Runs with PBE+D3(BJ) in SIESTA determine at which strain along [0001] under uniaxial stress the volume per atom of LaLuO3 (P3m1) comes to 14.746 Å³, within 0.010 Å³. Only the settings -1.6, -0.8, 0, +0.8 and +1.6 % are accessible to the calculations.

We start at 0 % and obtain 14.624 Å³. The value so far is too low. Since stretching a crystal usually gives it more volume, the next setting is +1.6 %, which gives 14.748 Å³. This is within tolerance of the target, 14.746 Å³, and the search ends after two runs.